Among 11 crystals of space group P2_1, one with a formation energy of -0.536 eV/atom is sought. The tolerance is 0.050 eV/atom. Calculations run one by one with VASP and PBE.

The following table shows the mean nearest-neighbour distance for each candidate. The values come from earlier calculations.

```
candidate   mean nearest-neighbour distance (Å)
KBiP2Se6                                  2.393
YAlGaN3                                   1.971
NiPdPt2Ge4                                2.469
CdAgIrSn                                  2.719
Mn2SiGe                                   2.328
YScAlN3                                   1.999
NiPdSi2                                   2.425
ZnTl2I4                                   2.891
CoIrSi2                                   2.373
PdRuGe2                                   2.513
TiSiN2O                                   1.722
```

This search draws on earlier results for crystals of space group P2_1. In those, the formation energy was mostly higher when the mean nearest-neighbour distance was larger. The next candidate is chosen accordingly.

The calculation for PdRuGe2 comes first. Its formation energy is -0.307 eV/atom.

This is above the target. The next candidate should have a smaller mean nearest-neighbour distance. The choice is CoIrSi2 (2.373 Å), which gives -0.570 eV/atom.

This crystal is the one that was looked for.